At what biaxial strain in the (001) plane does the density of Sr3ZrTi2O9 (Cmmm) reach 5.265 g/cm³, within 0.008 g/cm³? This is determined by calculations with r2SCAN in VASP 6.6.1. The runs are restricted to the settings -2.25, -1.5, -0.75 and 0 %. Intermediate values cannot be computed.

Starting at 0 %, the result is 5.151 g/cm³. As stretching a crystal usually lowers its density, and the present result is too low, the setting -1.5 % lies on the appropriate side. Its run gives 5.263 g/cm³. The target is 5.265 g/cm³, and this result falls within the tolerance. The search ends after two runs.